Out of 9 crystals of space group P6_3, the goal is one with a volume per atom of 23.4 Å³, within 0.4 Å³. Candidates are calculated one after another with PBE in VASP 6.6.1. The mean atomic mass of each candidate, known in advance, is listed here.

```
candidate   mean atomic mass (u)
Sm3GaFeS7                   66.8
Nd3AlCoS7                   61.9
CsLiSO4                     33.7
Ni3Cu7Sn3                   75.2
Nd3GaNiSe7                  92.8
Sm3AlFeS7                   63.2
KAlGeO4                     29.0
Dy3GaCoSe7                  97.4
Si3Sb4                      81.6
```

Among crystals of space group P6_3, a higher mean atomic mass has mostly gone together with a larger volume per atom in earlier results, and we can use that to pick candidates.

I started with Nd3AlCoS7, which gives 21.7 Å³.

That is too low, so the next candidate should have a higher mean atomic mass: Sm3GaFeS7, with 66.8 u. It gives 21.4 Å³.

That goes against the rule of thumb: Sm3GaFeS7 is further from the target, so the mean atomic mass alone doesn't decide it. To bring the value up, the next candidate needs a higher mean atomic mass. That is Ni3Cu7Sn3, with 75.2 u, which gives 13.8 Å³.

The result for Ni3Cu7Sn3 moved away from the target. The mean atomic mass is a guide here, not the whole story. We are below the target, so I chose Dy3GaCoSe7, which has a higher mean atomic mass (97.4 u). The calculation gives 23.2 Å³.

So this crystal is the one, found after four runs.